The question is at which strain along [0001] under uniaxial stress the volume per atom of HfMn6Sn6 (P6/mmm) reaches 17.46 Å³, within 0.02 Å³. I answer it with PET-OMat-S calculations in UPET. Runs are available only at -1.5, -0.75, 0, +0.75 and +1.5 %.

My first setting was 0 %, which gives 17.52 Å³.

The value so far is too high. Since stretching a crystal usually gives it more volume, I moved to −1.5 %, which gave 17.33 Å³.

A straight line through the last two runs reaches the target at about −0.47 %. The nearest available setting is −0.75 %, which gives 17.43 Å³.

I found no setting that works. −0.75 % and 0 % are adjacent settings whose results bracket 17.46 Å³, yet both miss it by more than the tolerance. The nearer one is −0.75 %, at 17.43 Å³. Linear interpolation puts the target at roughly −0.50 %.